Locating the wanted elastic constant C13 among crystals of three elements

Goal: an elastic constant C13 of 37 GPa, within 1 GPa, among 8 crystals of three elements. One candidate per run, calculated with revPBE in GPAW 26.7.0.

The following volumes per atom come from earlier calculations on the candidates.

```
candidate  structure  volume per atom (Å³)
Al2SbAs        P-4m2                27.168
LiInTe2        P-4m2                34.987
GaAlP2          P3m1                21.456
Mg4GeSn       P4/mmm                24.660
Al2SbAs         P3m1                27.217
GaBP2           P3m1                16.559
InAlSb2        P-4m2                33.576
GaAlAs2         P3m1                24.220
```

In earlier results on crystals of three elements, volumes per atom and elastic constants C13 mostly move in opposite directions, a larger volume per atom going with a lower elastic constant C13. The search relies on this.

First, GaAlAs2 is calculated. Its elastic constant C13 is 26 GPa. The result lies below the target, so the search moves to a smaller volume per atom. GaBP2, at 16.559 Å³, gives 37 GPa. With this crystal the target 37 GPa is met, and the search ends after two runs.